This brief searches 10 crystals of space group I4/mmm that contain oxygen for one whose minimum direct gap is 3.40 eV, to within 0.10 eV. Each candidate is calculated in turn with HSE06@PBE, using GPAW 26.7.0. Before these calculations, all structures were relaxed with PBE.

Each candidate is listed here with its mean atomic mass, which needs no new calculation.

```
candidate	mean atomic mass (u)
Sr4P2O	61.20
Zn2SiO4	31.83
SiPb2O4	72.35
Mg3ZnO4	25.29
Sr4Sb2O	87.14
Sr4Bi2O	112.06
Ca4Sb2O	59.98
NaAgO	48.95
Li2Nb2PbO7	43.24
GeO2	34.88
```

The choice here is guided by earlier results for crystals of space group I4/mmm that contain oxygen: a higher mean atomic mass mostly comes with a smaller minimum direct gap. For NaAgO, the first candidate, the calculated minimum direct gap is 2.51 eV. The value falls short of the target, so the next choice is Mg3ZnO4, whose mean atomic mass is lower at 25.29 u. Its result is 5.04 eV. A linear estimate from the last two results places the target near a mean atomic mass of 40.63 u. The closest remaining candidate is Li2Nb2PbO7 (43.24 u), which yields 4.14 eV. The search ends here without a match. From the results so far and the rule that guided the search, the wanted crystal should have a mean atomic mass between 43.24 u and 48.95 u, but none of the untried candidates falls in that range. The closest result came from Li2Nb2PbO7, at 4.14 eV.